We search 10 crystals that contain sulfur for a density of 7.1 g/cm³, within 0.1 g/cm³, running MACE-MPA-0 in MACE for one candidate at a time.

Below, each candidate appears with its mean atomic mass, which is already known.

| candidate | structure | mean atomic mass (u) |
|---|---|---|
| TiCrCuS4 | Imma | 42 |
| ZnCo2S4 | spinel | 44 |
| ZrPbS3 | P4mm | 79 |
| Zn8SeS6O | F-43m | 51 |
| MoSO6 | P4/mmm | 28 |
| CdPbS2 | P3m1 | 96 |
| Ge4TeSeS2 | C2/m | 70 |
| Sn2Pb3Te3SeS | C2 | 135 |
| ZnS | zinc blende | 49 |
| Na2Bi2S3O | Imm2 | 72 |

We choose candidates with one rule in mind: in earlier results for crystals that contain sulfur, those with a higher mean atomic mass mostly had a higher density.

We start with Zn8SeS6O. Its density comes out as 4.3 g/cm³. That's too low, so next is a crystal with a higher mean atomic mass: Sn2Pb3Te3SeS, at 135 u. It gives 7.1 g/cm³. The value is within the tolerance, so the search ends with this crystal after two runs.